Using UPET 0.3.1 with PET-OMat-S, we search for the shear strain between [001] and [010] at which the mean nearest-neighbour distance of MnFe3 (P2/m) comes to 2.403 Å within 0.002 Å. The choice is restricted to the settings 0, +1.12, +2.25 and +3.38 %, since runs are possible at these values only.

We start at 0 %, which gives 2.435 Å. Next came +1.12 %, which gave 2.427 Å. It was chosen because the first run, made at the outermost setting, had produced a value that was too high, leaving only the settings on one side. Going the right way, but not yet far enough, we take the next run at +3.38 % and obtain 2.403 Å. That is within the tolerance, so the search stops here.